## Matching a target band gap within crystals of 5 elements

The task is to find, among 13 crystals of 5 elements, one with a band gap of 1.47 eV to within 0.10 eV. I run r2SCAN in VASP 6.6.1 for one candidate after another. For the structures, I used the result of a relaxation with PBEsol done before these runs.

I start from the known mean atomic mass of the candidates, listed here.

```
candidate       structure  mean atomic mass (u)
ZrHfSi2Ge4O16        C2/m                  36.3
YScAlInN4              Pm                  41.5
HfMn3Fe3Si4Ge2         P1                  59.1
Ga2In2SbAs2P         Pmm2                  84.0
AlGaIn2Bi2As2        Pmm2                 111.8
LaScTaNbO8             Cm                  48.8
HfTiTaNbN4           P2/m                  69.5
Al2Ga2SbAsP2           C2                  56.5
ScHfV2Al4Sb4         C222                  76.7
BaSrNiAsO6          F-43m                  45.5
KSrHfBiO6           F-43m                  61.0
CaH2CClO3            C2/m                  17.2
CoNi2PdSi2Ge2          Pm                  60.5
```

The choice follows what earlier results show for crystals of 5 elements, namely that the band gap tends to fall as the mean atomic mass rises.

1. The first candidate is BaSrNiAsO6, with a band gap of 0.00 eV.
2. Below the target. A crystal with a lower mean atomic mass comes next, CaH2CClO3 with 17.2 u, giving 3.96 eV.
3. Drawing a straight line through the last two points, I expect the target near a mean atomic mass of 35.0 u. I take ZrHfSi2Ge4O16, at 36.3 u the nearest one left, and get 2.37 eV.
4. That is too high, so I take a crystal with a higher mean atomic mass next: YScAlInN4, whose mean atomic mass is 41.5 u. It gives 1.44 eV.

This crystal meets the target, and I end the search.